**Searching crystals that contain zirconium for a wanted mean nearest-neighbour distance**

Which of 12 crystals that contain zirconium has a mean nearest-neighbour distance of 2.950 Å, within 0.050 Å? To answer this, we run PET-OMat-S calculations in UPET 0.3.1, one candidate at a time.

For every candidate, the mean atomic mass is already known. The table shows these values.

\begin{tabular}{lrr}
\hline
candidate & structure & mean atomic mass (u) \\
\hline
ZrSiO4 & I4\_1/a & 30.6 \\
CaZrGa2Pb2 & Amm2 & 114.2 \\
Zr3Ga2 & P4/mbm & 82.6 \\
LiZr4AlC2 & P-6m2 & 52.9 \\
ZrHfSn & P-62m & 129.5 \\
ZrHfSi2O8 & I-4m2 & 37.8 \\
PbZrO3 & Amm2 & 69.3 \\
Zr3ZnN & Cmcm & 70.6 \\
ZrSbH3 & Cmcm & 43.2 \\
Zr3Ta3C4 & P3m1 & 86.5 \\
ZrWN2 & Pmma & 75.8 \\
ZrHf2CN2 & Pm & 81.4 \\
\hline
\end{tabular}

Earlier results for crystals that contain zirconium show that those with a higher mean atomic mass mostly have a larger mean nearest-neighbour distance. I use this to guide the choice.

We begin the search with LiZr4AlC2. Its mean nearest-neighbour distance comes out as 2.513 Å. This is below the target, so we pick a crystal with a higher mean atomic mass next: Zr3Ta3C4, with a mean atomic mass of 86.5 u. It gives 2.219 Å. Against the rule of thumb, Zr3Ta3C4 takes us further from the target. The mean atomic mass alone does not decide the outcome, and we go on. Since the last value is too low, the next candidate is ZrHfSn, with a higher mean atomic mass of 129.5 u. We obtain 2.926 Å. The result falls within the tolerance, so this is the crystal the search is after.